Selecting from films with (11-20) faces that contain tellurium by electron affinity

Which of 11 films with (11-20) faces that contain tellurium has an electron affinity of 3.50 eV, within 0.06 eV? We answer this one candidate at a time. Each calculation uses PBE0@PBE in GPAW. The geometry of each crystal was first relaxed with PBEsol.

The table gives the band gap for each candidate. These values come from earlier calculations.

```
candidate,crystal structure,film,band gap (eV)
Zn4TeS3(11-20),P3m1,9.8 Å,3.3
ZnCdTe2(11-20),R3m,6.6 Å,3.0
Cd2TeSe(11-20),P3m1,8.9 Å,2.9
Ge3TeSeS(11-20),P3m1,9.9 Å,1.6
NaSbTe2(11-20),R-3m,4.4 Å,2.7
GeTe(11-20),R3m,10.4 Å,1.4
CaPbTe2(11-20),R-3m,4.5 Å,3.5
Ge2SnTe2Se(11-20),P3m1,6.3 Å,1.3
NaBiTe2(11-20),R3m,7.9 Å,2.2
Zn2TeS(11-20),R3m,4.0 Å,4.4
Zn3Hg2TeS4(11-20),–,"8 Å, Te at the surface",3.1
```

We limit the rule to films with (11-20) faces that contain tellurium. For these, earlier results show that a larger band gap mostly means a smaller electron affinity. The next candidate is chosen accordingly.

The first candidate is NaSbTe2(11-20). Its electron affinity comes out as 2.51 eV.

The value is too low. We choose Ge2SnTe2Se(11-20), whose band gap is smaller, at 1.3 eV. It returns 3.80 eV.

Draw a straight line through the last two points. It meets the target near a band gap of 1.6 eV. Ge3TeSeS(11-20) is closest, at 1.6 eV, and yields 3.65 eV.

A linear estimate asks for a band gap of about 1.9 eV. Of the remaining crystals, NaBiTe2(11-20) is nearest, with 2.2 eV. This gives 3.50 eV.

This matches the target of 3.50 eV. The crystal sought is found after four runs.